Which biaxial strain in the (010) plane gives TiPO4 (Cmcm) a density of 3.679 g/cm³? A deviation of up to 0.004 g/cm³ is accepted. The density is calculated with PET-OMAD-S in UPET. Runs are possible only at -1, -0.5, 0, +0.5 and +1 %.

Start at 0 %. This gives 3.721 g/cm³.

The result is too high, and stretching a crystal usually lowers its density. So +1 % is the next setting. It yields 3.679 g/cm³. This meets the target, 3.679 g/cm³, within the tolerance. The search took two runs.